Which of the crystals that contain zinc has the wanted maximum zone-centre phonon frequency without LO shift

Using Stillinger-Weber in LAMMPS 22 Jul 2025, we calculate the maximum zone-centre phonon frequency without LO shift of 10 crystals that contain zinc one at a time until one lies within 7 cm⁻¹ of 310 cm⁻¹. Previous calculations provide the bulk modulus of each candidate. The table lists them.

```
candidate     structure  bulk modulus (GPa)
Zn4Cd3Se3S4         R3m                  72
Zn2Cd3Hg3Se8       Cmm2                  56
ZnTe           wurtzite                  51
Zn2CdHg3Te6        P3m1                  46
ZnCd4Te5            R3m                  45
Zn2Cd2Te3Se        P3m1                  51
Zn4Hg2Te4SeS         C2                  58
Zn5CdTe5S          P3m1                  57
Zn5Cd2SeS6          R3m                  82
Zn6Te3Se2S           Pm                  79
```

Within crystals that contain zinc, earlier results show that the maximum zone-centre phonon frequency without LO shift is mostly higher when the bulk modulus is higher. Candidates are chosen with this in mind.

Starting with Zn5CdTe5S, we get 391 cm⁻¹. The value is too high. ZnCd4Te5, with a lower bulk modulus of 45 GPa, comes next and gives 260 cm⁻¹. Since the value is below the target, the next choice is ZnTe, whose bulk modulus is higher at 51 GPa. The result is 280 cm⁻¹. This is too low, so the next candidate has a higher bulk modulus: Zn2Cd3Hg3Se8, with 56 GPa. It gives 295 cm⁻¹. The earlier results narrow the wanted bulk modulus to the range from 56 GPa to 57 GPa. None of the candidates not yet computed lies inside it, so the search stops here. The result closest to 310 cm⁻¹ was that of Zn2Cd3Hg3Se8, 295 cm⁻¹.